Our question is at what biaxial strain in the (0001) plane the strain normal to the plane of Ti2TaNbN4 (R3m) reaches 0.79 %, allowing a tolerance of 0.20 %. To answer it, we run calculations with PET-OMAD-S in UPET 0.3.1. Only -1.6, -0.8, +0.8 and +1.6 % are available as settings for the runs, and any answer must be chosen from among them.

The first run is made at +0.8 % and gives a value of −0.89 %. Since the result so far is too low and since a crystal that is stretched in a plane usually gets thinner across it, the sensible next step is −0.8 %. Running it gives 0.89 %. That result is close enough to the target, 0.79 %, and the search ends after two runs.